The aim is to find the strain along [0001] under uniaxial stress at which SiGe (wurtzite) has a band gap of 0.53 eV (tolerance 0.01 eV). Calculations were run with r2SCAN in the unnamed code. The available settings are limited to -3.6, -2.4, -1.2 and 0 %.

Starting at -3.6 %, the value obtained is 0.41 eV. An undershoot at the very first run, which used the outermost setting, leaves a single direction open. Moving one step in that direction, to -1.2 %, gives 0.60 eV.

From a linear estimate the target should lie at roughly -2.1 %. The run is made at -2.4 %, the closest available setting, and returns 0.53 eV. This meets the target within the tolerance, and the search finished after three runs.